Using VASP with rev-vdW-DF2, we locate the pressure at which TeBr2 (rutile) reaches a mean nearest-neighbour distance of 2.800 Å to within 0.001 Å. The available settings are limited to 0, 1, 2 and 4 GPa.

At 1 GPa, the first calculation yields 2.805 Å. The current value is too high. Since pressure usually brings the atoms closer together, the next run uses 4 GPa and gives 2.797 Å. The last two runs define a straight line that meets the target at about 2.9 GPa. We therefore calculate at 2 GPa, the nearest option, which gives 2.800 Å. This lies within the tolerance of the target, and the search ends here.